For Ca2TeSe (R3m), what strain along [0001] under uniaxial stress gives a transverse strain of -0.3 % within 0.1 %? Calculations with PBEsol, done in VASP 6.6.1, will tell us. The available settings are -1.5, -0.75, +0.75 and +1.5 %. Any answer therefore has to be one of these values.

A first run at +1.5 % returns -0.6 %. The result so far is too low. Since a crystal that is stretched in one direction usually shrinks across it, the next setting should lie on the side that corrects this, so we ran -0.75 %, which gave 0.3 %.

A straight line through the last two runs reaches the target at about +0.75 %. The nearest available setting is +0.75 %, which gives -0.3 %. That is close enough to the target of -0.3 %, and no further runs were needed. In total the search took three runs.